**Finding the biaxial strain in the (0001) plane that gives In2O3 (R-3c) a chosen band gap**

Aim of this experiment: find the biaxial strain in the (0001) plane that brings the band gap of In2O3 (R-3c) to 0.68 eV (tolerance 0.02 eV). Method: PBE+D3(BJ), as implemented in CP2K. All structures come from a preceding relaxation carried out with PBE. In this protocol, the allowed settings are fixed to -2, -1, 0, +1 and +2 %. Intermediate settings cannot be run.

We begin with +1 %, which yields 0.79 eV. The result lies above the target. Since one run gives no direction, we probe at +2 % and get 0.67 eV. Since this value is within the tolerance, we stop here, after two runs.